At which strain along [111] under uniaxial stress does the uniaxial stress of SiC (zinc blende) come to -8.94 GPa, within 2.00 GPa? We answer this with calculations using Tersoff in LAMMPS. Calculations were possible only at -3, -1.5, +1.5 and +3 %.

Starting with -3 %, we get -21.33 GPa. The value so far is too low. Since more stretching needs more tensile stress, the next setting should lie on the side that corrects this, so we try +1.5 %, which gives 8.11 GPa. A straight line through the last two runs reaches the target at about -1.1 %. The nearest available setting is -1.5 %, which gives -8.59 GPa. Since the result now agrees with the target within the tolerance, no further runs are needed.